## Finding a crystal with the wanted maximum zone-centre phonon frequency without LO shift among crystals of three elements

To find which of 14 crystals of three elements had a maximum zone-centre phonon frequency without LO shift of 573.99 cm⁻¹ (tolerance 20.00 cm⁻¹), I calculated the maximum zone-centre phonon frequency without LO shift candidate by candidate using MACE 0.3.16 with MACE-MPA-0. The volume per atom of each candidate was already known from earlier calculations:

```
candidate,structure,volume per atom (Å³)
CuPdIr4,P4/mmm,16.913
Co6RuW,P-6m2,11.567
TaAl2Co,I-4m2,14.539
ScPt2W,Amm2,16.601
Co2AuSn,P4/mmm,14.717
CeRu4P12,Im-3,15.490
HfGeO4,P2_1/c,11.125
AlAg6Sb,Pmm2,18.652
W2TeO9,Cmmm,15.412
SiGe2Pb,R3m,26.441
Hf2GeO6,P-3m1,10.368
RuWGe2,Heusler,14.694
TaNb3C4,Pmmm,11.370
CuSnO3,R32,11.681
```

In earlier results for crystals of three elements, the maximum zone-centre phonon frequency without LO shift was mostly lower when the volume per atom was larger, which I used to pick the next candidate. First I calculated HfGeO4. Its maximum zone-centre phonon frequency without LO shift was 758.94 cm⁻¹. That was too high, so I took a crystal with a larger volume per atom next: TaAl2Co, with a volume per atom of 14.539 Å³. It gave 359.53 cm⁻¹. A straight line through the last two results put the target at a volume per atom of about 12.706 Å³. Of the crystals left, CuSnO3 came nearest (11.681 Å³), and it gave 581.52 cm⁻¹. With this crystal inside the tolerance, the search was complete after three runs.